We want to find the pressure at which NbRu (P4/mmm) has a lattice parameter c of 3.3457 Å, to within 0.0030 Å, using PBE in VASP 6.6.1. Runs are only possible at the following settings: 0, 3, 6 and 12 GPa.

At 0 GPa, the first calculation yields 3.4002 Å. Our current value is too high. Physics points the way here: pressure usually shortens the lattice parameters. Following that, we moved to 3 GPa and obtained 3.3854 Å.

Fitting a straight line through the two most recent results gives about 11.0 GPa, and the nearest setting, 12 GPa, yields 3.3456 Å. This meets the tolerance, and the search is finished.